Using HSE06 in VASP, we searched for the strain along a shortest lattice vector under uniaxial stress at which the ionisation energy of InSe (single layer) equalled 5.750 eV within 0.005 eV. The calculations started from structures that had been relaxed with PBEsol. Calculations were limited to the settings 0, +1, +2 and +4 %.

Starting at 0 %, we found 5.846 eV. With the first run at the end of the available range and its result too high, every remaining candidate lay on one side. We took +1 % next and obtained 5.818 eV.

The linear estimate from the last two runs was about +3.4 %. The closest setting available was +4 %, and it gave 5.748 eV. The value was within the tolerance of the target, which ended the search.